Which of 8 crystals of three elements has a formation energy of -0.1661 eV/atom, within 0.0400 eV/atom? We calculate the formation energy for one candidate at a time, with MACE-MPA-0 in MACE.

Earlier calculations give the mean nearest-neighbour distance of each candidate. The table lists them.

```
candidate  structure  mean nearest-neighbour distance (Å)
Al4PN3         P-43m                                 1.99
LiAl2Pd      Heusler                                 2.64
MgAl10In        C2/m                                 2.86
MnFeGe      P6_3/mmc                                 2.43
GaIn3S4         Cmmm                                 2.78
FeCoPt          C2/m                                 2.61
SiGeO4          R-3m                                 1.66
Ti2CN4         P-3m1                                 1.64
```

The choice follows a trend from earlier results for crystals of three elements: a larger mean nearest-neighbour distance mostly comes with a higher formation energy.

The search begins with MnFeGe, at a formation energy of -0.1023 eV/atom.

Above the target. Next comes SiGeO4, with a smaller mean nearest-neighbour distance of 1.66 Å. It gives -2.2972 eV/atom.

Below the target. Next comes Al4PN3, with a larger mean nearest-neighbour distance of 1.99 Å. It gives -0.9807 eV/atom.

Compare the remaining candidates with the range from 1.99 Å to 2.43 Å. The results so far and the search rule put the wanted mean nearest-neighbour distance inside this range. No untried candidate lies inside it. The search therefore ends without a result. Of the crystals computed, MnFeGe gives the closest value, -0.1023 eV/atom.